# A search among crystals that contain iodine for a crystal with a given minimum direct gap

We look for a crystal among 11 crystals that contain iodine whose minimum direct gap is 1.144 eV, to within 0.060 eV. Each candidate is calculated separately with PBEsol, using FLEUR. The calculations used structures that had first been relaxed with PBE+D3(BJ). The table below lists the mean atomic mass of each candidate, which is already known.

```
candidate         mean atomic mass (u)
LiAuICl (Pmm2)                   91.56
Zn2IN (P3m1)                     67.92
NaAuICl (Pmm2)                   95.58
Mg2PI (R3m)                      51.62
LuTlPI (R3m)                    134.31
CdIBr (P3m1)                    106.40
CdI2 (R-3m)                     122.07
CdI2 (P6_3mc)                   122.07
PbI2 (CdI2 type)                153.67
CuAgI2 (P2_1/m)                 106.30
InAgI4 (P2/m)                   121.71
```

Earlier results for crystals that contain iodine show that those with a higher mean atomic mass mostly have a larger minimum direct gap. This guides the choice of the next candidate.

We begin with CdI2 (R-3m). Result: 2.026 eV. We are above the target and go to a lower mean atomic mass: the calculation for LiAuICl, with a mean atomic mass of 91.56 u, yields 1.185 eV. Hence this crystal is the one we set out to find, and the search ends.